Calculations with r2SCAN in the unnamed plane-wave code are used to determine the uniaxial strain along z at which WC (P-6m2) has a pressure of 7.4 GPa, to within 0.6 GPa. It should be kept in mind that the calculations were restricted to -3, -2.5, -2, -1.5, -1 and -0.5 %.

The search opens with a run at -2 %, which gives 9.6 GPa. The current value is too high, and the physics offers a clear guide here: stretching a crystal lowers the pressure in it. Following this, the search turns to -1.5 %, where the value is 7.1 GPa. This meets the target of 7.4 GPa within the tolerance, which concludes the search after two runs. Between the calculated points, exactly 7.4 GPa corresponds to roughly -1.560 %.